At which biaxial strain in the (001) plane does the maximum zone-centre phonon frequency without LO shift of CaCdO2 (P4/mmm) reach 391.43 cm⁻¹, within 2.00 cm⁻¹? Calculations with PBE in SIESTA 5.4.2 answer this. Calculations can be done at 0, +1.2, +2.4 and +3.6 % and at no other setting.

The first value, obtained at 0 %, is 386.02 cm⁻¹.

A value that is too low at the outermost setting leaves a single direction open. The search therefore continues with +1.2 % and obtains 398.24 cm⁻¹.

The neighbouring settings 0 % and +1.2 % give results on either side of 391.43 cm⁻¹, but neither lies within the tolerance. The closer of the two is 0 %, with 386.02 cm⁻¹. A straight line between the two results reaches 391.43 cm⁻¹ at about +0.5 %.